For Al3Ga2InAs6 (Pm), we want to find the shear strain between [010] and [001] at which the minimum direct gap comes to 0.638 eV, within 0.004 eV. We answer this with calculations using PBEsol in VASP. Before we look for an answer, keep in mind that calculations can only be run at a fixed set of settings, namely 0, +1.5, +3 and +4.5 %.

The first run, at 0 %, gives 0.722 eV.

With +3 %, the next run gives 0.679 eV. We chose this setting because the first run, made at one end of the range, gave a value that was too high, which leaves only the settings on one side.

We moved in the right direction, but not far enough. So we go on to +4.5 % and get 0.638 eV.

That result lies within the tolerance, and we can stop here. The search took three runs.